Finding the biaxial strain in the (001) plane at which Cd4Se3S (P-43m) reaches a target volume per atom

At which biaxial strain in the (001) plane does the volume per atom of Cd4Se3S (P-43m) reach 28.983 Å³, within 0.005 Å³? We answer this with CHGNet 0.3.0 calculations in the chgnet package. The available settings are -0.5, 0, +0.5 and +1 %. Runs at any other setting are not possible.

Our first calculation is at +0.5 %. It yields 29.034 Å³. With the value too high, and knowing that stretching a crystal usually gives it more volume, we choose −0.5 %. This run gives 28.982 Å³.

The result lies within the tolerance of the target value. We stop. If we interpolate between the runs, we get 28.983 Å³ exactly at about −0.481 %.